This section seeks the biaxial strain in the (111) plane for which ZnO (zinc blende) attains a density of 5.735 g/cm³, allowing a deviation of 0.009 g/cm³. The density is calculated with Tersoff using LAMMPS 22 Jul 2025. Runs were possible at 0, +1, +2 and +3 % only, and the discussion below is confined to these settings.

Beginning at +3 %, the first run returns 5.559 g/cm³. At +1 %, the calculation gives 5.672 g/cm³. This setting was selected because the preceding value was too low and because stretching a crystal usually lowers its density.

A linear estimate based on the last two runs places the target near −0.1 %. The closest setting that can be used is 0 %, and there the result is 5.730 g/cm³. The result agrees with the target of 5.735 g/cm³ to within the tolerance, so no further runs are required.